For ScNbFe4 (P-6m2), the pressure is varied until the calculated density equals 7.70 g/cm³ within 0.02 g/cm³. All runs use PBE in VASP. Calculations are available only at the settings 0, 2.5, 5 and 7.5 GPa.

A first calculation at 0 GPa gives a value of 7.35 g/cm³. The value so far is too low. Since pressure raises the density, the next run used 5 GPa, which gave 7.59 g/cm³. A straight line fitted to the previous two runs crosses the target at about 7.3 GPa. The next calculation uses the closest available setting, 7.5 GPa, and yields 7.70 g/cm³. The result falls within the tolerance, which ends the search after three runs.